# Screening films with (100) faces for a target ionisation energy

The task here is to pick out, from 14 films with (100) faces, one with an ionisation energy of 6.8 eV to within 0.1 eV. The ionisation energy is calculated one crystal after another, using PBE in CP2K. The geometries used here were relaxed with PBEsol first. Earlier calculations give the band gap of every candidate, listed below.

| candidate | crystal structure | film | band gap (eV) |
|---|---|---|---|
| In5P3N2(100) | Imm2 | 3.9 Å | 1.57 |
| AlGaInSb3(100) | Imm2 | 8.9 Å | 0.67 |
| ZrHfSe4(100) | I-4m2 | 5.3 Å | 0.79 |
| HfTiO4(100) | P2_1 | 4.9 Å | 2.75 |
| AlInO3(100) | C2/m | 6.3 Å | 2.65 |
| LaTaSi2O8(100) | I-4m2 | 10.3 Å | 3.03 |
| Sc2AlIn2N5(100) | – | 9 Å, Al at the surface | 0.23 |
| ZrO2(100) | Pca2_1 | 5.3 Å | 3.80 |
| Al2In3P5(100) | I-4m2 | 4.0 Å | 1.65 |
| CaLi2GeO4(100) | I-42m | 10.3 Å | 3.60 |
| SiGe4Sn(100) | Imm2 | 8.2 Å, H-capped | 0.77 |
| Al2B3N5(100) | C2 | 6.3 Å | 3.29 |
| Al5Sb2P3(100) | I-4m2 | 4.1 Å | 1.19 |
| Hg5TeSe2S2(100) | Imm2 | 6.5 Å | 0.53 |

Among films with (100) faces, a larger band gap has mostly gone with a higher ionisation energy in earlier results, so the search uses that as a guide.

The first run is for Hg5TeSe2S2(100): 5.1 eV.

The result is below the target, so the next candidate should have a larger band gap. AlInO3(100) has 2.65 eV and comes out at 6.8 eV.

That is the one. Finished after two runs.